## Screening of films with (110) faces for a prescribed ionisation energy

Sought is the crystal among 13 films with (110) faces with an ionisation energy of 5.54 eV, within 0.08 eV. The ionisation energy is calculated one candidate at a time with r2SCAN+rVV10 in VASP. Structures relaxed beforehand with PBEsol were used. For each candidate, the band gap from previous calculations is shown in the table below.

\begin{tabular}{lrrr}
\hline
candidate & crystal structure & film & band gap (eV) \\
\hline
AlSb(110) & – & 13 Å, Sb at the surface & 0.825 \\
AgCl(110) & rock salt & 3.8 Å & 2.150 \\
ZnSnSb2(110) & I-42d & 8.9 Å & 0.163 \\
CsCl(110) & rock salt & 7.3 Å & 4.679 \\
InP(110) & – & 10 Å, P at the surface & 1.281 \\
Sb4Te3Se3(110) & P-1 & 14.0 Å & 0.483 \\
BeTe(110) & – & 12 Å, Te at the surface & 1.996 \\
Cd2As2O7(110) & C2/m & 16.4 Å & 2.431 \\
BaPbTe2(110) & – & 10 Å, Pb at the surface & 0.993 \\
In5P3N2(110) & – & 10 Å, N at the surface & 0.189 \\
SiGe(110) & zinc blende & 7.8 Å, H-capped & 1.444 \\
BaTe(110) & – & 10 Å, Ba at the surface & 1.817 \\
SnPbTe2(110) & – & 10 Å, Sn at the surface & 0.292 \\
\hline
\end{tabular}

The choice is guided by a trend seen in earlier results for films with (110) faces: the band gap and the ionisation energy mostly rise together.

InP(110) is calculated first, giving 5.41 eV. This is too low, so a crystal with a larger band gap is taken next: SiGe(110), with 1.444 eV. It gives 4.72 eV. The result for SiGe(110) moved away from the target, against the rule of thumb, so the band gap is not all that counts. The search is continued. Since the value is too low, Cd2As2O7(110) is calculated next for its larger band gap of 2.431 eV. The result is 7.58 eV. The linear estimate based on the last two results is a band gap of 1.727 eV. BaTe(110), with 1.817 eV, is the closest candidate left, and 4.20 eV is obtained. A straight line through the last two results puts the target at a band gap of about 2.060 eV. BeTe(110) comes nearest among those left (1.996 eV) and gives 5.48 eV. This matches 5.54 eV within the tolerance, so the search is concluded with this crystal.